### Cd3Br2Cl2F2 (Fmmm): finding the strain along [010] under uniaxial stress that gives the wanted minimum direct gap

Goal for Cd3Br2Cl2F2 (Fmmm): find the strain along [010] under uniaxial stress that gives a minimum direct gap of 3.475 eV, to within 0.006 eV. Runs are done in GPAW 26.7.0 at the HSE06@PBE level. The crystal structures were relaxed beforehand with PBEsol. The available settings are -1, 0, +1 and +2 %, and no others can be run.

At 0 % the result is 3.547 eV.

Since the value is too high and the trend is unknown, a test run follows at +2 %: 3.473 eV. Close enough to 3.475 eV. Stopped after two runs.